The task is to find the biaxial strain in the (100) plane at which the minimum direct gap of ZrP2S6 (Fdd2) reaches 2.04 eV, within 0.01 eV. Calculations with PBEsol in VASP 6.6.1 answer this. Calculations are available only at -2.4, -1.2, 0, +1.2 and +2.4 %.

Run 1 is at 0 % and gives 2.06 eV.

This is above the target. A second point is needed to see the trend. At +2.4 % the value is 2.01 eV.

A linear estimate gives about +1.0 %. The run is made at +1.2 %, as close as the settings allow. The result is 2.04 eV.

The result matches the target of 2.04 eV within the tolerance. No further run is needed.